Goal: find one of 10 films that contain ruthenium with a net spin moment per atom of 0.59 μB, within 0.06 μB. Candidates are calculated one by one with r2SCAN in VASP. The crystal structures were relaxed with PBE before these calculations.

The table lists the density of states near the Fermi level of each candidate from earlier calculations.

| candidate | crystal structure | film | DOS within 0.2 eV of the Fermi level (states/eV per atom) |
|---|---|---|---|
| Co5Ru(001) | P2/m | 6.2 Å | 1.03 |
| Pd5Ru(10-10) | – | 14 Å, Ru at the surface | 1.12 |
| NiCuRu(110) | I4mm | 7.3 Å | 1.02 |
| Al2CoCuRu2(100) | Cmmm | 6.2 Å | 0.77 |
| Al2CoPtRu2(110) | P4mm | 6.2 Å | 0.61 |
| Fe2NiRu(110) | P4/mmm | 4.2 Å | 0.79 |
| CoRuSi2(100) | P2_1 | 9.2 Å | 0.42 |
| Co2PtRuSi4(100) | – | 9 Å, Pt at the surface | 0.35 |
| Al2Fe3Ru3(110) | – | 8 Å, Ru at the surface | 0.80 |
| FeRu2Si(110) | Heusler | 4.2 Å | 0.87 |

The choice follows a trend seen in earlier results for films that contain ruthenium. When the density of states near the Fermi level is higher, the net spin moment per atom is mostly larger too.

The search begins with Fe2NiRu(110), which gives 2.14 μB. This is too high. So a crystal with a lower density of states near the Fermi level is next: Co2PtRuSi4(100), with 0.35 states/eV per atom. It gives 0.24 μB. A straight line through the last two results puts the target at a density of states near the Fermi level of about 0.43 states/eV per atom. Among those left, CoRuSi2(100) comes nearest (0.42 states/eV per atom). It gives 0.08 μB. The result for CoRuSi2(100) moved away from the target, against the rule of thumb. So density of states near the Fermi level is not all that counts. The search goes on. Since the result is too low, I moved to a crystal with a higher density of states near the Fermi level, namely Al2CoPtRu2(110) (0.61 states/eV per atom), which gives 0.60 μB. This is the one that was looked for. The search stops after four runs.